Which crystal has a density of 7.397 g/cm³, within 0.200 g/cm³? There are 12 crystals of space group P4/nmm that contain oxygen to choose from. We calculate the density for one at a time, with PBEsol in VASP. For every candidate we already know the mean atomic mass. The table gives it.

```
candidate   mean atomic mass (u)
BaSrHfSnO6                 61.81
Li2TiGeO5                  23.82
KCoO2                      32.51
BaSrHfTiO6                 54.73
NbNO5                      26.70
CeBiS2O                    85.84
SrO                        51.81
LuFePO                     69.45
Bi2Se2O                   118.38
MoSO                       48.00
LaZnSbO                    85.51
ZrSO                       46.43
```

To choose, we look at earlier results for crystals of space group P4/nmm that contain oxygen. There, a higher density mostly goes with a higher mean atomic mass. We start with BaSrHfTiO6. The result is 6.887 g/cm³. This is too low. So we pick a crystal with a higher mean atomic mass: BaSrHfSnO6, with 61.81 u. It gives 7.376 g/cm³. This crystal meets the target of 7.397 g/cm³. We stop after two runs.